For ZrNi2Si2 (I4/mmm), we want to find the pressure at which the mean nearest-neighbour distance comes to 2.3637 Å, within 0.0010 Å. We answer this with calculations using PBEsol in VASP. It helps to know from the start that runs are possible only at 0, 2.5, 5 and 7.5 GPa and at no setting in between.

To start, we run the calculation at 0 GPa. It gives 2.3737 Å. Let us use what we know from physics. The current value is too high, and pressure usually brings the atoms closer together. That points us toward 5 GPa, and the calculation gives 2.3549 Å. The last two runs define a straight line, and that line reaches the target near 2.7 GPa. The closest setting on offer is 2.5 GPa. It gives 2.3641 Å. We have reached 2.3637 Å within the tolerance, and the search ends here.